**Finding the biaxial strain in the (001) plane that gives CoNi5Ir2Si8 (Pm) a chosen mean nearest-neighbour distance**

The target is a mean nearest-neighbour distance of 2.319 Å for CoNi5Ir2Si8 (Pm), with a tolerance of 0.001 Å. Runs with PET-OMat-S in UPET are made at different values of the biaxial strain in the (001) plane until it is met. No settings other than 0, +1.5, +3 and +4.5 % can be run.

The initial run is made at 0 % and gives 2.312 Å. So far the value is too low. The relevant fact is that stretching a crystal usually moves its atoms apart. Accordingly, +1.5 % is tried next. Its result is 2.319 Å. This meets the target of 2.319 Å within the tolerance. Two runs were needed in total.